Using PBEsol in VASP 6.6.1, we search for the share of Ti replaced by Nb at which the transverse speed of sound of TiB2 (P6/mmm) equals 5.92 km/s to within 0.10 km/s. We should keep in mind that runs are possible only at 0, 33.3, 66.7 and 100 %.

The search opens with a run at 33.3 %, which gives 6.85 km/s. We are above the target and need a second point to see which way to go. At 100 % the calculation gives 5.69 km/s. We know now that the target lies between the values at 33.3 % and 100 %. A run at 66.7 %, in between, gives 6.26 km/s. The neighbouring settings 66.7 % and 100 % give results on either side of the target of 5.92 km/s, yet neither falls within the tolerance. The closer of the two is 100 %, with 5.69 km/s, and a straight line between the two results would reach the target at about 87 %.